Here the question is which of 8 crystals that contain silicon has a band gap of 6.64 eV, within 0.20 eV. To answer it, I calculate the band gap with PBEsol in GPAW 26.7.0, one crystal at a time. The crystal structures used here had already been relaxed with HSE06. As a guide, here is the known mean atomic mass of each candidate.

```
candidate          mean atomic mass (u)
SiO2 (I-42d)                      20.03
HfSiO4 (F-43m)                    45.10
SiC (P6_3mc)                      20.05
SiPbO4 (F-43m)                    49.88
SnSiO4 (F-43m)                    35.13
CuAgHgSiTe4 (I-4)                113.81
SiGeO4 (F-43m)                    27.45
TiSiO4 (F-43m)                    23.32
```

Within crystals that contain silicon, the earlier data show that a higher mean atomic mass usually means a smaller band gap. This guides which crystal I look at next. For SiPbO4, the first crystal I calculate, the result is 1.02 eV. Since the value is too low, I choose a crystal with a lower mean atomic mass, namely SiO2 at 20.03 u. Its result is 6.75 eV. So this is the crystal the search was after, and I stop here.